This search aims to find which of 13 crystals that contain calcium reaches a formation energy of -1.56 eV/atom, to within 0.09 eV/atom. The calculations use PBEsol in Quantum ESPRESSO, one crystal after another.

For every candidate, the volume per atom is known from previous calculations, as the following table shows.

<table>
<tr><th>candidate</th><th>volume per atom (Å³)</th></tr>
<tr><td>CaSeO4 (F-43m)</td><td>16.757</td></tr>
<tr><td>Ca2VBO6 (R3)</td><td>11.368</td></tr>
<tr><td>Ba2SrCaNb4O12 (I4/mmm)</td><td>13.182</td></tr>
<tr><td>Ca3SbN (Pm-3m)</td><td>22.163</td></tr>
<tr><td>Ca2ZrTiO6 (P4/mmm)</td><td>12.553</td></tr>
<tr><td>Ca2MgC3N6 (C2/m)</td><td>13.009</td></tr>
<tr><td>CaSi (Cmcm)</td><td>23.001</td></tr>
<tr><td>CaZrAu2S4 (Pc)</td><td>22.032</td></tr>
<tr><td>CaLaBi (I4/mmm)</td><td>31.876</td></tr>
<tr><td>SrCa2SbN (P4/mmm)</td><td>23.841</td></tr>
<tr><td>SrCa2P2 (P-3m1)</td><td>27.671</td></tr>
<tr><td>SrCaCd4Sb4 (P-3m1)</td><td>28.712</td></tr>
<tr><td>Ca3SiO (Imma)</td><td>20.236</td></tr>
</table>

Past results for crystals that contain calcium suggest that a larger volume per atom mostly comes with a higher formation energy. The search leans on that tendency when picking candidates.

To start with, Ca3SbN is calculated and gives -1.19 eV/atom. Being too high, the result points towards a smaller volume per atom, so Ca3SiO is tried next. Its volume per atom is 20.236 Å³, and it yields -1.55 eV/atom. That falls inside the tolerance, so this is the crystal the search set out to find.